# Which of the crystals of three elements has the wanted effective hole mass

We search among 12 crystals of three elements for one with an effective hole mass of 0.57 mₑ within 0.07 mₑ, computing one candidate after the other with PW91 in Quantum ESPRESSO. The calculations start from structures already relaxed with PBEsol. For each candidate, the table gives the minimum direct gap known from earlier calculations.

| candidate | structure | minimum direct gap (eV) |
|---|---|---|
| Li2CuCl3 | P-3m1 | 2.6 |
| AlBiO3 | R3c | 3.0 |
| Al2AsP | Cm | 1.7 |
| Zn3PbS4 | P3m1 | 1.3 |
| LiAgH2 | R-3m | 0.9 |
| Li2CuI3 | P-3m1 | 1.9 |
| AlInP2 | R3m | 1.6 |
| PbZrO3 | P4mm | 2.7 |
| MgZnSe2 | P3m1 | 1.7 |
| SiGeO4 | Cmmm | 3.1 |
| Cd3SeS2 | Cm | 0.9 |
| YAlN2 | P3m1 | 2.5 |

Among crystals of three elements, a larger minimum direct gap mostly goes with a larger effective hole mass, according to earlier results. This guides our choice of candidates.

We start with Cd3SeS2, which gives 0.27 mₑ.

The result falls short of the target. Next comes Zn3PbS4, whose minimum direct gap is larger at 1.3 eV, and it yields 0.62 mₑ.

With this the target 0.57 mₑ is reached, and this crystal is our answer. The search uses two runs.